The pressure at which the minimum direct gap of Al2GaAs2P (P3m1) reaches 2.446 eV, within 0.020 eV, is determined from calculations with G0W0@PBE in VASP 6.6.1. The crystal structures were relaxed beforehand with PBEsol. Runs can be carried out at 0, 1.5, 3 and 6 GPa and at no other settings.

The first calculation, at 0 GPa, gives 2.324 eV. With the first run placed at the extreme setting and its value too low, all remaining candidates lay on one side. Of these, 1.5 GPa was calculated next and yielded 2.447 eV.

The result therefore agrees with the target of 2.446 eV within the tolerance, so no further runs were made. In total, two runs were required. By interpolating between the calculated points, a setting of about 1.49 GPa is estimated for a value of exactly 2.446 eV.